A search was made among 10 crystals of two elements for a minimum direct gap of 3.48 eV, within 0.10 eV, with each candidate calculated in turn using HSE03 in the unnamed plane-wave code. Before these calculations, the structures were relaxed with r2SCAN. The mean atomic mass of each candidate was already known and is listed in the following table.

| candidate | structure | mean atomic mass (u) |
|---|---|---|
| SiC2 | P3m1 | 17 |
| SnC | P3m1 | 65 |
| TeO3 | R-3c | 44 |
| SiO2 | P6_422 | 20 |
| SnO2 | P6_422 | 50 |
| TiO2 | P6_422 | 27 |
| SnC | zinc blende | 65 |
| SnC | wurtzite | 65 |
| GeO2 | P6_422 | 35 |
| SnC | P6_3mc | 65 |

In earlier results for crystals of two elements, crystals whose mean atomic mass was higher mostly had a smaller minimum direct gap. Candidates were chosen with this in mind.

1. The search began with GeO2, which gave a minimum direct gap of 5.08 eV.
2. Being too high, the result led to the choice of SnO2, a crystal with a higher mean atomic mass of 50 u, which yielded 3.54 eV.

This crystal satisfied the requirement of 3.48 eV, and the search closed after two runs.